**Finding a crystal with a target lattice parameter a among crystals of space group I4/mcm that contain nickel**

The question is which of 8 crystals of space group I4/mcm that contain nickel has a lattice parameter a of 6.07 Å, within 0.04 Å. The lattice parameter a is calculated for one candidate at a time with PET-OMat-S in UPET 0.3.1.

For each candidate, the known mean atomic mass is given in the following table.

| candidate | mean atomic mass (u) |
|---|---|
| Mg2Ni | 35.77 |
| Ti2Ni | 51.48 |
| Hf2Ni | 138.56 |
| Zr2Ni | 80.38 |
| In2Ni | 96.11 |
| Ni2B | 42.73 |
| Co2Ni | 58.85 |
| NiSi2 | 38.29 |

To choose the next candidate, it helps that for crystals of space group I4/mcm that contain nickel a higher mean atomic mass has mostly gone with a larger lattice parameter a in earlier results.

The first candidate, Zr2Ni, gives 6.50 Å.

Too high, so the next choice is Ti2Ni, whose mean atomic mass is lower at 51.48 u. The result is 6.05 Å.

With this result the crystal counts as a match for 6.07 Å, and no further candidates need to be checked.